We look for a crystal among 15 crystals of space group P6_3/mmc that contain nitrogen with an elastic constant C44 of 28.4 GPa. A deviation of up to 6.0 GPa is accepted. Each candidate is calculated separately with the unnamed plane-wave code at the PBEsol level. The formation energy of every candidate is already known from earlier calculations. Here they are.

| candidate | formation energy (eV/atom) |
|---|---|
| Zr2RuN | -1.020 |
| TaMoN2 | -0.945 |
| V2InN | -0.731 |
| ZnMoN2 | -0.408 |
| Hf2AlN | -1.166 |
| MgWN2 | -1.054 |
| Ti3AlN2 | -1.506 |
| Ti3InN2 | -1.449 |
| ZnWN2 | -0.409 |
| ScTi2N | -0.973 |
| Zr2AlN | -1.207 |
| CdWN2 | -0.185 |
| LuTaN2 | -1.692 |
| Ti2SiN | -1.374 |
| HfNbN2 | -1.517 |

Earlier results for crystals of space group P6_3/mmc that contain nitrogen show a trend. Those with a higher formation energy mostly have a lower elastic constant C44. We use this to guide the choice. The first candidate is ZnMoN2. Its elastic constant C44 comes out as 61.5 GPa. Since the value is too high, we look for a higher formation energy. CdWN2 has -0.185 eV/atom. It gives 26.8 GPa. This is the crystal the search was after. It took two runs to find it.